**Screening crystals of space group P6_3mc for a specified band gap**

This section searches 11 crystals of space group P6_3mc for a band gap of 3.3 eV, with a tolerance of 0.2 eV. We compute the band gap of one candidate after another with HSE06@PBE in GPAW. All structures enter these calculations after a prior relaxation with r2SCAN.

We know the mean atomic mass of all candidates in advance, as the table below shows.

```
candidate  mean atomic mass (u)
RbCdBr3                   87.52
K6ZnTe4                   73.67
MgHgSe2                   95.71
CaHClO                    23.13
Cd2SeS                    83.96
HfGeO4                    52.52
LiZnSb                    64.69
CdS                       72.23
Zn2SeS                    60.45
Zn2CdSe3                  80.01
Cd3TeSe2                 103.80
```

The choice of the next candidate follows a trend seen in earlier results for crystals of space group P6_3mc: a higher mean atomic mass mostly comes with a smaller band gap. The search starts with Zn2CdSe3. Its band gap is 1.7 eV. We are below the target and move to Zn2SeS, whose mean atomic mass of 60.45 u is lower. This gives 2.6 eV. Drawing a straight line through the two latest results, we expect the target at a mean atomic mass of roughly 45.24 u. HfGeO4, with 52.52 u, lies nearest among the rest. It yields 6.3 eV. After three runs, the search ends without a match. The results so far, together with the rule that guides the search, place the wanted crystal at a mean atomic mass between 52.52 u and 60.45 u, but none of the untried candidates falls in that range. The closest result belongs to Zn2SeS, at 2.6 eV.